## NbMo (CsCl type): setting the lattice parameter a by varying the share of Nb replaced by Hf

The aim is to find the share of Nb replaced by Hf that brings the lattice parameter a of NbMo (CsCl type) to 3.223 Å, with a tolerance of 0.001 Å. Runs were done with r2SCAN in VASP. The available settings are limited to 0, 6.25, 12.5 and 25 %.

At 12.5 %, a value of 3.229 Å is obtained.

This is too high, and from one run the direction to go is not known, so a second run is made at 6.25 %. It gives 3.224 Å. With this, the tolerance is satisfied and the search was stopped.